At what biaxial strain in the (0001) plane does CoPtO2 (R-3m) attain a density of 11.88 g/cm³, to within 0.04 g/cm³? Calculations with PBEsol in the unnamed code are used to answer this. Within this study, a crystal can be evaluated at -1.2, 0, +1.2 and +2.4 % only.

The search begins at 0 %, where the result is 11.77 g/cm³. So far the value is too low. It is known that stretching a crystal usually lowers its density. The search therefore moves to −1.2 %, and the result is 11.98 g/cm³. The search ends without a setting that satisfies the tolerance. Between the neighbouring settings −1.2 % and 0 % the result passes the target of 11.88 g/cm³, but neither is close enough. The best available is −1.2 %, at 11.98 g/cm³. Linear interpolation places the target at about −0.6 %.